Finding the biaxial strain in the (001) plane that sets the mean nearest-neighbour distance of PdPt3Si2Ge2 (Pm)

For PdPt3Si2Ge2 (Pm), we search for the biaxial strain in the (001) plane that gives a mean nearest-neighbour distance of 2.470 Å within 0.001 Å. The runs use PBEsol in CP2K 2026.2. Calculations are available only at 0, +1, +2 and +3 %.

The search begins at 0 %, with a result of 2.468 Å. So far the value is too low. The next setting is +1 %, chosen because stretching a crystal usually moves its atoms apart. It gives 2.474 Å. No setting meets the tolerance. The target of 2.470 Å lies between the results for 0 % and +1 %, two neighbouring settings. The closer one is 0 %, with 2.468 Å. A straight line between the two results reaches the target near +0.3 %.